## Screening crystals of space group Pmm2 by minimum direct gap

The aim is to find, among 13 crystals of space group Pmm2, one with a minimum direct gap of 2.7 eV to within 0.2 eV. Each candidate was calculated in turn with mBJ in VASP 6.6.1. Relaxation of the structures had been done with PBEsol ahead of these runs.

Each candidate's mean atomic mass, already known, is given below.

| candidate | mean atomic mass (u) |
|---|---|
| GaTlAsP | 95.00 |
| Sr2ZrTiO6 | 41.03 |
| Mg4TeSe2S | 51.85 |
| Ca2ZrSnO6 | 38.61 |
| CaTi2SnO6 | 35.05 |
| BaZr2PbO6 | 62.30 |
| HfPbSO2 | 89.95 |
| GaInSbAs | 95.31 |
| Ta2O5 | 63.13 |
| ZrHfPb2O6 | 78.01 |
| ZrSnPb2O6 | 72.03 |
| ZnHgPI | 105.96 |
| Zn4TeSe2S | 72.39 |

For crystals of space group Pmm2, earlier results show that a higher mean atomic mass mostly goes with a smaller minimum direct gap. The choice of candidate follows this.

1. The search starts with Ta2O5, giving 4.0 eV.
2. That is too high, so next is a crystal with a higher mean atomic mass: HfPbSO2, at 89.95 u. It gives 2.2 eV.
3. Linearly, the target should lie at a mean atomic mass of about 82.50 u. The nearest remaining crystal is ZrHfPb2O6 (78.01 u), which gives 3.7 eV.

The closest result was 2.2 eV, obtained for HfPbSO2. That is not close enough, as the results and the guiding rule indicate a mean atomic mass between 78.01 u and 89.95 u, and no candidate left untried lies in that range. The search therefore closes without a result.